## Matching a required volume per atom among crystals of two elements

One at a time, candidates from 11 crystals of two elements are calculated with LDA in CP2K 2026.2 until one shows a volume per atom of 19.61 Å³, within 0.90 Å³. The search can draw on the mean atomic mass of each candidate, already known and given in the table below.

```
candidate         mean atomic mass (u)
Si3Ge (Cmcm)                     39.22
Bi8Te9 (R-3m)                   165.90
SiGe7 (Pmn2_1)                   67.06
Fe2S3 (R-3c)                     41.57
LaSb (rock salt)                130.34
As2Se3 (R-3m)                    77.35
ZrCu (P4/nmm)                    77.39
NiSb (P6_3/mmc)                  90.23
Si5Sn (C2/m)                     43.19
BP (WC type)                     20.89
MnP (Pnma)                       42.96
```

The choice of candidates rests on earlier results for crystals of two elements: in these, a higher mean atomic mass usually comes with a larger volume per atom.

1. The calculation for the first candidate, LaSb, yields 32.97 Å³.
2. The value exceeds the target, so the search moves to a lower mean atomic mass, taking Si5Sn (43.19 u). Its result is 21.45 Å³.
3. A straight line through the last two results suggests a mean atomic mass near 29.27 u. BP, at 20.89 u, is the nearest remaining candidate and yields 10.02 Å³.
4. A straight line through the last two results puts the target at a mean atomic mass of about 39.60 u. Among the crystals left, Si3Ge comes nearest, with 39.22 u, and it gives 20.06 Å³.

This crystal is therefore the one sought, and the search ends.